We look for the share of Ga replaced by Al at which Ga4Sb3P (P-43m) has a volume per atom of 26.781 Å³. A deviation of up to 0.030 Å³ is accepted. Each run is an r2SCAN calculation with VASP. Runs can be done at 0, 25, 50, 75 and 100 % and nowhere else. Any answer has to come from one of these settings.

At 75 %, the first calculation gives 26.890 Å³. The result lies above the target. A second run at 25 % should show the direction. It gives 26.634 Å³.

A straight line through the last two runs reaches the target at about 54 %. The nearest available setting is 50 %, which gives 26.764 Å³. That is within the tolerance of the target. The search ends here.